Band gap among crystals that contain zinc

Goal: a band gap of 4.4 eV, within 0.1 eV. Candidates: 11 crystals that contain zinc. Method: PBE0@PBE in GPAW 26.7.0, one candidate per run. All structures had been relaxed with r2SCAN first. That is a different method from the one used here. Each candidate's mean atomic mass is known in advance. It is given below.

| candidate | mean atomic mass (u) |
|---|---|
| ZnCd2WN4 (Pc) | 66.26 |
| K2Zn6O7 (P4_2/mnm) | 38.83 |
| Ba2ZnGe2O7 (P-42_1m) | 49.77 |
| Mg2ZnCdHg2Te6 (Pmn2_1) | 116.10 |
| ZnAg2SnS4 (I-4) | 66.01 |
| Zn4SiSnO8 (I-4) | 38.31 |
| Zn4SeS3 (Cm) | 54.58 |
| K4ZnAsP (R3m) | 46.81 |
| Zn2GeSn2O8 (C2/m) | 43.75 |
| Zn2Al3InO8 (R-3m) | 32.47 |
| Zn2Cd9HgS12 (Cm) | 71.99 |

Earlier results for crystals that contain zinc show that a higher mean atomic mass mostly goes with a smaller band gap. We use this to choose.

We begin with ZnAg2SnS4 and get 2.3 eV. Too low. Next is Zn2Al3InO8, whose mean atomic mass is lower (32.47 u). The result is 5.3 eV. From the last two results, a straight line points to a mean atomic mass near 42.53 u. Zn2GeSn2O8 is nearest among the rest, at 43.75 u. It gives 3.7 eV. A linear estimate from the last two results gives a mean atomic mass of about 38.81 u. The closest remaining candidate is K2Zn6O7 (38.83 u). Its result is 3.3 eV. K2Zn6O7 went the wrong way, against the rule of thumb. The mean atomic mass alone does not decide the result. We continue. Since the value was below the target, the search moved to a lower mean atomic mass with Zn4SiSnO8, at 38.31 u, which gave 4.4 eV. The result meets 4.4 eV. This is the crystal we sought, found after five runs.